This section identifies which of 10 crystals that contain sodium reaches a band gap of 3.3 eV to within 0.2 eV. Each candidate is calculated in turn with LDA in VASP. The calculations start from structures previously relaxed with r2SCAN.

The mean atomic mass of each candidate is already known and is listed below.

```
candidate	mean atomic mass (u)
Na2TaNbO6 (R-3)	41.58
NaHg (R-3m)	111.79
K3NaTe2O6 (P-3)	40.96
NaScF4 (P-6)	23.99
NaScSe2O6 (Pnma)	32.19
Na3PO4 (Pnma)	20.49
NaSbO3 (R-3)	38.55
NaMgF3 (Cmcm)	20.86
NaMnBi (P4/nmm)	95.64
Na2TeO3 (P-3)	36.93
```

Among crystals that contain sodium, a higher mean atomic mass mostly goes with a smaller band gap, according to earlier results. The search uses this trend.

1. For NaScF4, the first candidate, the band gap comes out as 5.9 eV.
2. Since the result exceeds the target, the next candidate has a higher mean atomic mass. This is Na2TaNbO6 (41.58 u), which gives 2.3 eV.
3. The linear estimate from the last two results places the target near a mean atomic mass of 36.69 u. The closest remaining candidate is Na2TeO3, at 36.93 u, which yields 3.2 eV.

This crystal is therefore the one sought, found after three runs.